The aim is a formation energy of −0.1249 eV/atom, within 0.0200 eV/atom, among 11 crystals that contain nickel. Each candidate gets its own r2SCAN calculation in VASP. Mean nearest-neighbour distances for each candidate, from earlier calculations:

```
candidate,structure,mean nearest-neighbour distance (Å)
TiNi3Ru3Mo,P4mm,2.5615
ZrNiO3,R3c,2.0421
In6Ni,P4/mmm,2.8195
Fe2NiPt,Pmmm,2.5116
ZnNiSn2,P-3m1,2.5696
TaAlNiAg,F-43m,2.6907
NiRu5,P-3m1,2.5935
NiIrSiGe,Pmm2,2.4232
HfNiIr2Si4,Pm,2.3832
NiSi,C2,2.3520
Co2Ni,CdI2 type,2.4517
```

Previous data on crystals that contain nickel link a larger mean nearest-neighbour distance to a higher formation energy in most cases, and that steers which candidate comes next. A first calculation on ZrNiO3 returns −2.6933 eV/atom. Too low. Next is NiRu5, which has a larger mean nearest-neighbour distance (2.5935 Å), giving 0.0596 eV/atom. The linear estimate from the last two results is a mean nearest-neighbour distance of about 2.5565 Å. Of the crystals left, TiNi3Ru3Mo, at 2.5615 Å, is nearest, and it gives −0.1836 eV/atom. Since this falls short, a candidate with a larger mean nearest-neighbour distance is chosen: ZnNiSn2 (2.5696 Å), which returns −0.1196 eV/atom. Found it. This crystal meets the tolerance after four runs.